## Search over pressure for a target volume per atom of AlRu2Mo (Heusler)

This search looks for the pressure that gives AlRu2Mo (Heusler) a volume per atom of 14.099 Å³ ± 0.030 Å³. The runs are made with revPBE in GPAW. Runs are possible only at 0, 3, 6 and 9 GPa.

The first run, at 0 GPa, gives 14.451 Å³. So far the value is too high. It is known that pressure lowers the volume per atom. This points to 6 GPa as the next setting. The result is 14.105 Å³. This meets the target of 14.099 Å³. The search took two runs.